## Screening crystals of four elements by volume per atom

We search 10 crystals of four elements for one with a volume per atom of 21.92 Å³, within 0.60 Å³. One candidate at a time is calculated with MACE-MPA-0 in MACE 0.3.16. We already know the mean atomic mass of each candidate. These values are listed here.

<table>
<tr><th>candidate</th><th>structure</th><th>mean atomic mass (u)</th></tr>
<tr><td>LiInNi2F8</td><td>I422</td><td>33</td></tr>
<tr><td>K2TeBrF6</td><td>Fm-3m</td><td>40</td></tr>
<tr><td>Mg6TeSeO12</td><td>R-3</td><td>27</td></tr>
<tr><td>Sb4TeSeO4</td><td>C2/m</td><td>76</td></tr>
<tr><td>NaLaTi2Se6</td><td>P4/mmm</td><td>73</td></tr>
<tr><td>YTi2CoH6</td><td>Amm2</td><td>25</td></tr>
<tr><td>YInGeSe4</td><td>I-4m2</td><td>85</td></tr>
<tr><td>Ca2TiPtO6</td><td>I4/m</td><td>42</td></tr>
<tr><td>NbWCN</td><td>Pmm2</td><td>76</td></tr>
<tr><td>Sc2AlGa3P6</td><td>P31m</td><td>43</td></tr>
</table>

To decide which candidate to try, we use what is known about crystals of four elements. Earlier results show that those with a higher mean atomic mass mostly have a larger volume per atom.

Candidate 1 is NaLaTi2Se6, with a calculated volume per atom of 25.05 Å³. To lower the result, we choose a lower mean atomic mass. The candidate Sc2AlGa3P6 (43 u) gives 22.76 Å³. From the last two results, a straight line points to a mean atomic mass near 32 u. LiInNi2F8 is nearest among those left, with 33 u, and gives 11.37 Å³. Linear estimate: a mean atomic mass of about 42 u. Nearest candidate left: Ca2TiPtO6, with 42 u. Result: 11.81 Å³. No crystal was found. To see why the search stops, compare two facts. First, the results so far and the search rule require a mean atomic mass between 42 u and 43 u. Second, none of the candidates not yet tried lies in that range. The result nearest to the range was 22.76 Å³, for Sc2AlGa3P6.